## On the biaxial strain in the (0001) plane required for a given maximum zone-centre phonon frequency without LO shift of NbN (WC type)

At what biaxial strain in the (0001) plane does the maximum zone-centre phonon frequency without LO shift of NbN (WC type) reach 537.6 cm⁻¹, to within 1.0 cm⁻¹? This question is addressed here by calculations with PBE in VASP 6.6.1. The set of settings at which calculations were possible is limited to -2.4, -1.6, -0.8 and 0 %.

A first run is made at 0 %, giving 520.7 cm⁻¹.

A value that is too low at an extreme setting leaves only one direction open. Accordingly, -1.6 % was examined next, and it gave 537.3 cm⁻¹.

With this result inside the tolerance, the search is complete after two runs.